Using PBE in VASP, we vary the strain along [1-100] under uniaxial stress for AuSn (NiAs type) until its volume per atom comes to 23.842 Å³, within 0.005 Å³. Runs are possible only at the following settings: -2, -1, 0, +1 and +2 %.

The first run, at +1 %, gives 23.891 Å³.

Our value is too high. It is known that stretching a crystal usually gives it more volume. Following that, we try −1 % and obtain 23.844 Å³.

This meets the target of 23.842 Å³ within the tolerance, so no further runs are needed. In total the search took two runs.